Among 8 sheets that contain silicon, a crystal with an ionisation energy of 6.396 eV, within 0.060 eV, was sought by calculating the ionisation energy of one candidate after another with r2SCAN+D3(BJ) in the unnamed plane-wave code. Earlier calculations give the band gap for each candidate, as shown below.

| candidate | form | band gap (eV) |
|---|---|---|
| SiSbTe3 | single layer | 1.341 |
| YSiTe3 | single layer | 1.301 |
| SiS | single layer | 0.497 |
| SiS2 | turned 180°, S over a deeper S | 1.713 |
| SiBiTe3 | 2 layers | 1.407 |
| ScSiSe3 | 4 layers | 1.500 |
| Al2Si4O11 | single layer | 5.166 |
| SiTe2 | 2 layers | 1.409 |

Earlier results for sheets that contain silicon show that those with a larger band gap mostly have a higher ionisation energy, and this trend guided the choice. The initial candidate, SiTe2, has a calculated ionisation energy of 5.305 eV. The result lies below the target, and the search moves to a larger band gap. For ScSiSe3 (1.500 eV) the calculation yields 6.384 eV. Its result meets the target of 6.396 eV within the tolerance, which identifies it as the crystal sought.